Tuning the volume per atom of CsMgCl3 (P6_3/mmc) by biaxial strain in the (0001) plane

Calculations with revTPSS in VASP 6.6.1 are used to find the biaxial strain in the (0001) plane that gives CsMgCl3 (P6_3/mmc) a volume per atom of 28.5 Å³, with a tolerance of 0.1 Å³. Runs are available at -4.5, -3, -1.5 and 0 % and at no intermediate or further settings.

The first calculation is done at -4.5 % and gives 26.9 Å³.

The result so far is too low. Since stretching a crystal usually gives it more volume, the next run used -1.5 %, which gave 28.5 Å³. Since this is close enough to 28.5 Å³, the search is complete.